Candidate by candidate, GLLB-SC calculations in GPAW test 12 crystals that contain oxygen for a band gap within 0.200 eV of 2.099 eV. The structures come from an earlier relaxation with PBE. The mean atomic mass of every candidate is already known, as the table below lists.

| candidate | mean atomic mass (u) |
|---|---|
| ZrHfPb2O6 (P4/mmm) | 78.01 |
| ZrO2 (P4_2/mnm) | 41.07 |
| BaTiO3 (Amm2) | 46.64 |
| TiO2 (P6_222) | 26.62 |
| WO3 (P6/mmm) | 57.96 |
| ZnSnO3 (R-3) | 46.42 |
| RbBrO3 (R3m) | 42.67 |
| TiO2 (P4_2/mnm) | 26.62 |
| HfSiO4 (I4_1/a) | 45.10 |
| Al2O3 (C2/m) | 20.39 |
| Si3SnO8 (C2/m) | 27.58 |
| BiSbO4 (Cmmm) | 65.79 |

For crystals that contain oxygen, earlier results link the two properties in opposite directions: where the mean atomic mass is higher, the band gap is mostly smaller. That pattern steers the search.

First up is RbBrO3, yielding 6.351 eV. Since the value lies above the target, we choose BiSbO4 for its higher mean atomic mass, 65.79 u. Its result is 2.009 eV. The result meets the target of 2.099 eV, so this crystal is the answer.